### How biaxial strain in the (100) plane controls the volume per atom of Ga3InSe4 (Cm)

We look for the biaxial strain in the (100) plane that gives Ga3InSe4 (Cm) a volume per atom of 26.589 Å³, to within 0.050 Å³. Each run is a rev-vdW-DF2 calculation in VASP. The choice of settings is fixed. Calculations can be done at -1.6, -0.8, 0, +0.8 and +1.6 %, and at no other values.

At 0 %, the first run gives 26.172 Å³. We know that stretching a crystal usually gives it more volume. The current value is too low. This points to +1.6 % as the next setting. The result is 26.691 Å³.

Between 0 % and +1.6 % the target is crossed. So the next run is at +0.8 %. It gives 26.442 Å³. Between +0.8 % and +1.6 % lies the target, 26.589 Å³. These two settings are neighbours. Yet neither result is within the tolerance. The nearer one is +1.6 %, giving 26.691 Å³. Drawing a straight line between them, the target is reached at about +1.27 %.